## Search for the biaxial strain in the (001) plane that gives Sc2BC2 (I4/mmm) the wanted density

For Sc2BC2 (I4/mmm), the biaxial strain in the (001) plane was sought at which the calculated density equals 3.606 g/cm³ within 0.010 g/cm³. All runs used PBEsol in VASP 6.6.1. Only the settings -0.75, 0, +0.75 and +1.5 % were accessible in the calculations.

The first run, at +1.5 %, gives 3.486 g/cm³. It is known that stretching a crystal usually lowers its density. With the current value too low, 0 % is chosen next and yields 3.582 g/cm³. Since the previous step helped but fell short, −0.75 % is tried next and gives 3.632 g/cm³. Although 3.606 g/cm³ falls between the results for the neighbouring settings −0.75 % and 0 %, neither comes within the tolerance. Of the two, 0 % is closer, giving 3.582 g/cm³. Interpolating linearly between them places the target at about −0.36 %.